# Finding the strain along [110] under uniaxial stress that gives AlAs (zinc blende) a chosen uniaxial stress

The aim is to set the strain along [110] under uniaxial stress so that AlAs (zinc blende) reaches a uniaxial stress of -1.819 GPa, to within 0.300 GPa. Calculations with PBEsol in the unnamed code are used for this. We can only run the calculations at -3, -1.5, +1.5 and +3 %.

We start at +1.5 %. The result is 1.526 GPa. The current value is too high. It is known that more stretching needs more tensile stress. This points towards -3 %, which gives -3.369 GPa. A straight line through the last two runs reaches the target at about -1.6 %. The nearest setting available is -1.5 %. It gives -1.629 GPa. The result falls within the tolerance. No further runs are needed.